Locating a prescribed formation energy within crystals of space group C2/m

The aim is to find, among 10 crystals of space group C2/m, one with a formation energy of -2.02 eV/atom, within 0.08 eV/atom. Candidates are calculated one after the other with r2SCAN in GPAW 26.7.0. Known beforehand for all candidates is the mean atomic mass, given here:

\begin{tabular}{lr}
\hline
candidate & mean atomic mass (u) \\
\hline
In4SiO8 & 47.34 \\
Ge3Te2Se & 92.01 \\
Al2Sn2O7 & 36.67 \\
NbWSi2Ge2 & 79.70 \\
WMo3 & 117.92 \\
SiGeSn2O8 & 38.84 \\
TaAs2 & 110.26 \\
Zr3HfSe8 & 90.33 \\
WCS & 75.97 \\
ZrTaSi4 & 64.09 \\
\hline
\end{tabular}

Earlier results for crystals of space group C2/m show that those with a higher mean atomic mass mostly have a higher formation energy. This guides the choice of candidates.

The first candidate is WCS. Its formation energy comes out as 0.27 eV/atom. The value is too high. The candidate Al2Sn2O7 has a lower mean atomic mass, 36.67 u, and its result is -2.18 eV/atom. The last two results define a straight line that reaches the target at a mean atomic mass of about 39.24 u. The next candidate, SiGeSn2O8 (38.84 u), gives -2.01 eV/atom. With this result inside the tolerance, the crystal is identified and the search is complete after three runs.